We have 11 films that contain silicon. We want one with an ionisation energy of 5.04 eV, give or take 0.07 eV. Each candidate is calculated separately with LDA in CP2K 2026.2. Earlier calculations already give the band gap for each candidate. The table shows them.

```
candidate         crystal structure                    film  band gap (eV)
Si15Sb2N18(0001)                  –  7 Å, Sb at the surface          1.397
SiGe2Pb(11-20)                 P3m1                   8.3 Å          0.330
Si3Ge2C(11-20)                 P3m1                   3.6 Å          0.599
SiC(10-10)                   P6_3mc         5.3 Å, H-capped          3.201
Zr3Si3S4O8(001)                   –   8 Å, S at the surface          1.255
SiGe5(100)                    I-4m2         6.0 Å, H-capped          1.492
Si2Ge3Sn(010)                  Imm2        18.0 Å, H-capped          0.504
Si15P2N18(0001)                   –   7 Å, P at the surface          1.412
SiGe4(100)                     C2/m        11.4 Å, H-capped          1.046
SiGeO4(100)                 P-42_1m                   4.3 Å          3.380
Si2Ge(11-20)                   P3m1         7.8 Å, H-capped          1.193
```

For films that contain silicon, a larger band gap mostly goes with a higher ionisation energy. That is what earlier results show. So it guides which candidate we pick. Take SiGeO4(100) first. It gives 9.03 eV. The result is too high, so the next band gap should be smaller. Si3Ge2C(11-20) has 0.599 eV. It gives 5.03 eV. This is close enough to 5.04 eV. So this crystal is the one we wanted.